Calculations with PET-MAD-S 1.6 in UPET are used to find at which thickness of a film with (100) faces the mean nearest-neighbour distance of HfO2 (Pca2_1) comes to 2.003 Å, within 0.001 Å. Only the settings 5.3, 7.9, 10.6 and 13.2 Å can be used.

First run: 5.3 Å, giving 1.992 Å. The starting setting was at the edge of the range, and its value is too low. So the search can only move one way. Next is 10.6 Å, with a result of 2.003 Å. This lies within the tolerance. The search stops here, after two runs.